# Screening crystals that contain indium by band gap

The task is to find which of 9 crystals that contain indium has a band gap of 4.259 eV, within 0.100 eV. The band gap is calculated for one candidate at a time with HSE06+D3(BJ)-ATM in the unnamed code. The geometries used here come from an earlier relaxation with PBE.

To guide the choice, here is the mean atomic mass of every candidate, known before the search.

| candidate | structure | mean atomic mass (u) |
|---|---|---|
| AlGaIn5N7 | R3m | 55 |
| GaInSb2 | R3m | 107 |
| Sc3InN4 | P-6m2 | 38 |
| ScAl2InCd2O8 | Pm | 40 |
| AlIn6N7 | C2/m | 58 |
| GaInO3 | R3m | 47 |
| MgZnAl3InO8 | Cm | 30 |
| In4SbN3 | P3m1 | 78 |
| In4SbP3 | P3m1 | 84 |

Earlier results for crystals that contain indium show that those with a higher mean atomic mass mostly have a smaller band gap. This guides which candidate to try next.

1. First up is AlIn6N7, with a result of 1.044 eV.
2. The result is below the target. We move to a crystal with a lower mean atomic mass, MgZnAl3InO8 at 30 u, and obtain 4.232 eV.

That settles it after two runs: this crystal is the one we were looking for.